### Dependence of the lattice parameter b of HfO2 (Pca2_1) on share of Hf replaced by Y

We determine the share of Hf replaced by Y at which the lattice parameter b of HfO2 (Pca2_1) reaches 5.108 Å, within 0.007 Å, using r2SCAN calculations in the unnamed plane-wave code. Calculations are available only at 0, 6.25, 12.5 and 25 %.

The first run, at 25 %, gives 5.175 Å. At the extreme setting the first result was too high, which leaves settings on one side only. The next run, at 6.25 %, gave 5.064 Å. From the last two runs, a linear estimate puts the target at about 13.7 %. The closest available setting is 12.5 %, which gives 5.105 Å. The result meets the target of 5.108 Å within the tolerance, ending the search after three runs.